At what strain along [001] under uniaxial stress does Cs2Au2I3Cl3 (Fmm2) reach a volume per atom of 39.1 Å³, within 0.1 Å³? Calculations with PBE in VASP can answer that, as follows. Of all the settings one might want, only -3.6, -2.4, -1.2 and 0 % can actually be computed.

Starting at 0 %, the calculation gives 40.0 Å³. The value so far is too high. Since stretching a crystal usually gives it more volume, the next setting to try is −2.4 %, which gives 39.4 Å³. The linear estimate from the last two runs is about −3.6 %. The nearest setting I can use is −3.6 %, and it gives 39.1 Å³. That falls within the tolerance around the target, which ends the search.

The full list of runs, in the order they were carried out, is below.

| strain (%) | volume per atom (Å³) |
|---|---|
| 0 | 40.0 |
| −2.4 | 39.4 |
| −3.6 | 39.1 |